**Density of Al2O3 (C2/m) as a function of biaxial strain in the (001) plane**

The aim is to find the biaxial strain in the (001) plane at which Al2O3 (C2/m) has a density of 3.473 g/cm³ within 0.008 g/cm³, using PBEsol calculations in GPAW. Runs are available only at -1.6, -0.8, 0, +0.8 and +1.6 %.

At 0 %, the starting point, the result is 3.554 g/cm³. The result so far is too high. Since stretching a crystal usually lowers its density, the next run uses +1.6 %, which gives 3.472 g/cm³. This meets the target of 3.473 g/cm³ within the allowed deviation. No further runs are needed. Linear interpolation between the runs places the exact value of 3.473 g/cm³ at about +1.580 %.